**Matching a target electron affinity within films that contain aluminium**

I look for an electron affinity of 2.215 eV, within 0.070 eV, among 11 films that contain aluminium. Each candidate is calculated separately with PBE+D3 in CP2K. Before computing the values, I relaxed the structures with PBEsol. From previous calculations, the candidates have the following band gaps:

\begin{tabular}{lrrr}
\hline
candidate & crystal structure & film & band gap (eV) \\
\hline
CaLiAlF6(11-20) & P312 & 5.0 Å & 6.221 \\
LiAlO2(001) & P4\_12\_12 & 9.4 Å & 3.863 \\
InAlN2(010) & Pna2\_1 & 16.6 Å & 1.416 \\
AlGaBi2(11-20) & P3m1 & 4.5 Å & 1.150 \\
Al5As4P(11-20) & R3m & 8.0 Å & 1.183 \\
AlIn2Sb3(100) & I-4m2 & 9.1 Å & 0.731 \\
Al5As2P3(100) & Imm2 & 7.9 Å & 1.346 \\
Al2GaN3(11-20) & P3m1 & 4.7 Å & 1.513 \\
AlInAsP(11-20) & P3m1 & 4.1 Å & 1.931 \\
GaAlSb2(100) & P-4m2 & 15.2 Å & 0.487 \\
Al4InP5(11-20) & R3m & 7.8 Å & 1.387 \\
\hline
\end{tabular}

My choice follows earlier results for films that contain aluminium, in which the electron affinity is mostly smaller where the band gap is larger. Starting with AlGaBi2(11-20): 3.622 eV. That is above the target. Next is LiAlO2(001), with a larger band gap of 3.863 eV. Result: 2.555 eV. Too high. Moving to a larger band gap, the next choice is CaLiAlF6(11-20) (6.221 eV), which yields 2.229 eV. So this is the one, and I stop here.